Crystals of three elements screened for maximum zone-centre phonon frequency without LO shift

Among 16 crystals of three elements, one with a maximum zone-centre phonon frequency without LO shift of 718 cm⁻¹ (tolerance 50 cm⁻¹) is sought. Each candidate is calculated in turn at the PET-OMat-S+D3(BJ) level in UPET 0.3.1.

The table below gives the mean atomic mass for each candidate.

```
candidate         mean atomic mass (u)
TaBiC2 (R3m)                       103
Hf2CN4 (P-3m1)                      61
Be2BiI (P3m1)                       88
Sc4InN5 (I4/m)                      36
Si3Ge3N8 (P-6)                      30
Zr3HfSe8 (P-3m1)                    90
In8As7P (R3)                        92
BiSeS (C2/m)                       107
GeSeS (P3m1)                        61
ScB6N7 (Fmm2)                       15
InAgCl4 (R-3m)                      61
Si7SnC8 (Cm)                        26
Al8Se5S3 (Cm)                       44
VBiC2 (R3m)                         71
Si7SnC8 (R3m)                       26
Cd2AsCl (R3m)                       84
```

For crystals of three elements, earlier results indicate that a higher mean atomic mass mostly goes with a lower maximum zone-centre phonon frequency without LO shift. The next candidate is chosen on this basis.

1. In8As7P is calculated first and gives 300 cm⁻¹.
2. Too low. Moving to a lower mean atomic mass, the next run is VBiC2 (mean atomic mass 71 u), with a result of 748 cm⁻¹.

This is the required crystal. The search is complete after two runs.